## Screening crystals of space group P-3m1 by density

Among 10 crystals of space group P-3m1, I looked for one with a density of 7.09 g/cm³, within 0.20 g/cm³, calculating the density with PET-OMAD-S in UPET for one candidate at a time.

The mean atomic mass is already known for every candidate and is listed below:

```
candidate  mean atomic mass (u)
YGa5N6                    43.46
ZnAl2                     39.78
Sn3Te2S                  107.23
Hf4Mo2BN                 116.33
SrCd2Sb2                 111.19
GeSnSb2                  108.72
Ti4AlGaC2                 39.02
CsCu3S2                   64.61
SnSiO4                    35.13
Li13Al5                   12.51
```

For crystals of space group P-3m1, earlier results indicate that the density is mostly higher where the mean atomic mass is higher. The choice of candidates followed this. For Ti4AlGaC2, the first candidate, the result was 4.81 g/cm³. That is too low, so I took a crystal with a higher mean atomic mass next: CsCu3S2, with a mean atomic mass of 64.61 u. It gave 4.10 g/cm³. The value for CsCu3S2 departed from the target rather than approaching it. The mean atomic mass therefore cannot be all that matters, but the search continued. As the value was too low, I moved to Sn3Te2S, whose mean atomic mass of 107.23 u is higher. It gave 6.29 g/cm³. This value is too low. A higher mean atomic mass was called for, so I chose Hf4Mo2BN, at 116.33 u, which gave 12.36 g/cm³. Joining the last two results by a straight line suggests a mean atomic mass of about 108.43 u. I took GeSnSb2 (108.72 u), the nearest of those left, and obtained 6.93 g/cm³. This is the crystal sought. The search took five runs in total.